Which of the crystals of four elements has the wanted Debye temperature

Among 16 crystals of four elements, which one has a Debye temperature of 235.6 K, within 20.0 K? Calculations with MACE-MPA-0 in MACE 0.3.16 check one candidate at a time. Earlier calculations provide the volume per atom. The table shows it for each candidate.

```
candidate    structure  volume per atom (Å³)
ZnCdSn2Sb4         I-4                 34.06
Sr2LaTaP4         C2/m                 24.66
TiCo6Si3Ge3       P3m1                 12.51
ZrVMoSi6            P2                 14.22
MnFeNiPt          P4mm                 13.49
KMg2InS4         I-42m                 25.91
ZrHfVN3           Imm2                 11.20
Sn2BiSb3Te8         Pm                 32.58
Y6AlGaN8          P3m1                 15.99
Mg3Al2SnO8          Cm                 11.05
CaMgV2P4        P4/mmm                 17.46
GaTlSeO           Pmm2                 23.24
Mg2Ge2Sb3P          C2                 29.03
Y6ScGaN8          P2/m                 13.83
ScIn2Cu3O6        C2/m                 14.03
Ba2LaTi3O8      P4/mmm                 13.67
```

For crystals of four elements, those with a larger volume per atom mostly have a lower Debye temperature. This guides the choice.

The calculation for Ba2LaTi3O8 comes first. It gives a Debye temperature of 489.5 K.

This is too high, so we need a larger volume per atom. Sr2LaTaP4 has 24.66 Å³. Its result is 304.2 K.

From the last two results, a straight line points to a volume per atom near 28.73 Å³. Mg2Ge2Sb3P is nearest among the rest, at 29.03 Å³. It gives 192.2 K.

A straight line through the last two results puts the target at a volume per atom of about 27.34 Å³. Of those left, KMg2InS4 comes nearest, with 25.91 Å³. It gives 234.8 K.

So this is the crystal we wanted. It meets 235.6 K.